Goal: find the pressure at which the mean nearest-neighbour distance of FeNi3 (R-3m) reaches 2.4161 Å, within 0.0020 Å. Calculations with PBEsol in VASP 6.6.1 answer this. We can run at 0, 3, 6, 9 and 12 GPa, nothing in between.

At 0 GPa the result is 2.4578 Å. Current result too high, and pressure usually brings the atoms closer together, so the search moves to 3 GPa. Result: 2.4463 Å. The last two runs give a linear estimate of about 10.9 GPa. Nearest available: 12 GPa, with 2.4160 Å. Close enough to 2.4161 Å, and the search stops here.